# Locating the biaxial strain in the (010) plane at which Co6AsP (C2) attains a target density

For Co6AsP (C2), the biaxial strain in the (010) plane required for a density of 8.832 g/cm³ within 0.008 g/cm³ is located by successive PBEsol runs in the unnamed plane-wave code. Calculations are available only at the following settings: -1.5, -1, -0.5 and 0 %.

The search starts at 0 %, giving 8.777 g/cm³. The result so far is too low. Given that stretching a crystal usually lowers its density, −1 % is chosen next and yields 8.854 g/cm³. A straight line through the last two runs reaches the target at about −0.71 %. The nearest available setting, −0.5 %, gives 8.816 g/cm³. The search ends without a match. Adjacent settings −1 % and −0.5 % bracket the target of 8.832 g/cm³, yet both results fall outside the tolerance. The nearest result is 8.816 g/cm³, from −0.5 %, and a straight line between the two reaches the target near −0.71 %.